Finding the biaxial strain in the (0001) plane that gives GeBi2Sb2Te7 (P-3m1) a chosen strain normal to the plane

For GeBi2Sb2Te7 (P-3m1), we look for the biaxial strain in the (0001) plane that gives a strain normal to the plane of 0.510 % within 0.100 %. The strain normal to the plane is calculated with rev-vdW-DF2, using Quantum ESPRESSO 7.5. For this question, the set of allowed settings is fixed: -1, -0.5, +0.5 and +1 %.

We start at −1 %. The result is 1.104 %.

At this point the result is too high. It is known that a crystal that is stretched in a plane usually gets thinner across it. Applying this, the next setting is +0.5 %, and the run gives −0.621 %.

The linear estimate from the last two runs is about −0.48 %. At −0.5 %, the nearest available setting, the result is 0.517 %.

The value is close enough to the target of 0.510 %, so no further run is needed.